This study searches 13 crystals of two elements for a band gap of 5.3 eV within 0.3 eV. Each candidate is evaluated in turn with GLLB-SC as implemented in GPAW. Structural relaxation was carried out beforehand at the LDA level.

Each candidate is listed below together with its mean atomic mass, which is known beforehand.

| candidate | structure | mean atomic mass (u) |
|---|---|---|
| Al2O3 | C2/m | 20.39 |
| PbS | rock salt | 119.63 |
| GaP | zinc blende | 50.35 |
| ZnS | P6_3mc | 48.72 |
| CdS | zinc blende | 72.23 |
| PbSe | rock salt | 143.09 |
| BN | wurtzite | 12.41 |
| GeO2 | Fd-3m | 34.88 |
| CO2 | rutile | 14.67 |
| HfO2 | rutile | 70.16 |
| SiC | R-3m | 20.05 |
| TiO2 | rutile | 26.62 |
| SiO2 | P4_12_12 | 20.03 |

Previous results for crystals of two elements reveal an inverse correlation: those with a higher mean atomic mass mostly exhibit a smaller band gap. This informs the order of evaluation.

We begin with Al2O3, for which the band gap is 8.3 eV. As this exceeds the target, a crystal with a higher mean atomic mass is chosen next: HfO2, with 70.16 u, which gives 7.1 eV. Since the result lies above the target, the next candidate should have a higher mean atomic mass. The choice is CdS (72.23 u), giving 2.4 eV. The search concludes without identifying a suitable crystal. The data gathered so far, together with the search criterion, place the required mean atomic mass in the range 70.16 u to 72.23 u, yet no candidate still awaiting calculation lies in this range. The nearest value, 7.1 eV, belongs to HfO2.